Volume per atom of Al4GaInN6 (P3m1) as a function of biaxial strain in the (11-20) plane

Calculations with MACE-MPA-0+D3(BJ) in MACE 0.3.16 were used to determine the biaxial strain in the (11-20) plane at which the volume per atom of Al4GaInN6 (P3m1) reaches 11.50 Å³, within 0.02 Å³. No settings other than 0, +0.8, +1.6 and +2.4 % were considered in the calculations.

The value obtained in the first run, at 0 %, is 11.39 Å³. The next run used +1.6 %, which gave 11.64 Å³. This setting was chosen on the side indicated by physics, since stretching a crystal usually gives it more volume and the preceding value was too low. A linear estimate through the last two results gives about +0.70 %. The closest available setting, +0.8 %, is used next and yields 11.51 Å³. The target of 11.50 Å³ is met at +0.8 %, with 11.51 Å³, after three runs.